At what strain along [100] under uniaxial stress does the minimum direct gap of GaS (Pnnm) come to 2.85 eV, within 0.01 eV? To find out, calculations were run with HSE06 in the unnamed code. All structures had first been relaxed using r2SCAN, and these calculations start from the relaxed geometries. Calculations are available only at the settings -1, 0, +1 and +2 %.

The initial run is made at +1 % and gives 2.90 eV.

The first result exceeds the target. To learn which way the value changes, a second run is made at +2 %, and it yields 2.85 eV. The result falls within the tolerance, which ends the search after two runs.